Which of 12 crystals of space group P2_1/c has a minimum direct gap of 1.005 eV, within 0.100 eV? To find out, the minimum direct gap was calculated for one candidate after another with WC in GPAW 26.7.0. Before these calculations, the structures were relaxed using a different method, r2SCAN.

The mean atomic mass was already available for all the candidates and is listed below.

```
candidate	mean atomic mass (u)
TaNO	70.3
CuBO2	26.6
IrP2	84.7
NaTeHO4	30.8
MnHO2	22.0
FeAsSe	69.9
ZrGeO4	38.0
NaHSeO4	23.9
LiBO2	12.4
SiPb2Se4	108.3
IrAs2	114.0
NaBO2	16.4
```

Among crystals of space group P2_1/c, previous results show that the minimum direct gap is mostly smaller where the mean atomic mass is higher, so the choice was guided by the mean atomic mass.

1. First, ZrGeO4 was calculated, and the result is 2.521 eV.
2. Since the result is too high, I moved to TaNO, whose mean atomic mass is higher at 70.3 u, and this gives 2.111 eV.
3. The value is above the target, so the next candidate has a higher mean atomic mass. This is IrP2 (84.7 u), which gives 1.485 eV.
4. As this is too high, a crystal with a higher mean atomic mass was needed, and SiPb2Se4, at 108.3 u, gives 1.770 eV.
5. The rule of thumb does not work for SiPb2Se4, whose result moved away from the target. The mean atomic mass is evidently not the whole story, and the search goes on. Since the result is too high, I moved to IrAs2, whose mean atomic mass is higher at 114.0 u, and this gives 0.980 eV.

As this falls within the tolerance, this crystal is the one sought, and no further crystals were examined.